Using the unnamed code with PBEsol, I looked for the pressure at which the lattice parameter a of PrO2 (fluorite) came to 5.2876 Å, allowing a deviation of 0.0050 Å. Only the settings 0, 4, 8 and 12 GPa were available for runs, so I could not check anything in between.

At 0 GPa, the first result was 5.3549 Å. Since pressure usually shortens the lattice parameters and the current value was too high, the next run went to 8 GPa. That run gave 5.2853 Å. The result was within the tolerance, which ended the search after two runs. For exactly 5.2876 Å, interpolating between the runs gave a setting of about 7.74 GPa.